The share of Ca replaced by Pb at which CaF2 (fluorite) attains a prescribed maximum zone-centre vibration frequency

The question is at which share of Ca replaced by Pb the maximum zone-centre vibration frequency of CaF2 (fluorite) reaches 319.86 cm⁻¹, within 3.00 cm⁻¹. It is answered by calculations with optPBE-vdW in VASP 6.6.1. At settings other than 0, 25, 50, 75 and 100 %, no runs could be done.

At 25 %, the first calculation yields 383.45 cm⁻¹.

The result exceeds the target, and one run alone does not show which way the setting should change. A second run at 75 % gives 338.83 cm⁻¹.

By a linear estimate based on the last two runs, the target lies at about 96 %. The next run is therefore at 100 %, with the result 319.76 cm⁻¹.

Since this value satisfies the tolerance, the search terminates after three runs.

The runs are summarized below in the order in which they were performed.

| share replaced (%) | max. vibration at Γ (cm⁻¹) |
|---|---|
| 25 | 383.45 |
| 75 | 338.83 |
| 100 | 319.76 |